**A search by lattice parameter a among crystals with the zinc-blende structure**

We search 8 crystals with the zinc-blende structure for a lattice parameter a of 6.144 Å, within 0.020 Å. The calculations use PBEsol+SOC in VASP 6.6.1. One candidate is done at a time.

The mean atomic mass of each candidate is already known:

| candidate | mean atomic mass (u) |
|---|---|
| AlAs | 51 |
| GeSn | 96 |
| InAs | 95 |
| AlSb | 74 |
| InP | 73 |
| SiGe | 50 |
| HgTe | 164 |
| GaAs | 72 |

The choice rests on earlier results for crystals with the zinc-blende structure. In these, the mean atomic mass and the lattice parameter a mostly rise together.

Start with HgTe. Result: 6.505 Å. Too high. Next comes a crystal with a lower mean atomic mass, GeSn (96 u). Result: 6.132 Å. This crystal matches the target 6.144 Å. The search stops after two runs.